For ZnSe (zinc blende), which biaxial strain in the (001) plane gives a phonon-limited electron mobility at 300 K in the strained plane of 757.0 cm²/(V s), within 2.0 cm²/(V s)? We answer this with calculations in Quantum ESPRESSO 7.5, using PBEsol. The mobility also draws on other calculations: HSE06 bands from VASP, and GGA electron–phonon couplings from Quantum ESPRESSO. Runs are possible at 0, +0.75, +1.5 and +2.25 % and at no other settings.

Starting at +0.75 %, we obtain 787.9 cm²/(V s). The result exceeds the target, but it does not tell us which way to go. A second run at +2.25 % gives 757.2 cm²/(V s). Since this is close enough to 757.0 cm²/(V s), the search ends at this point.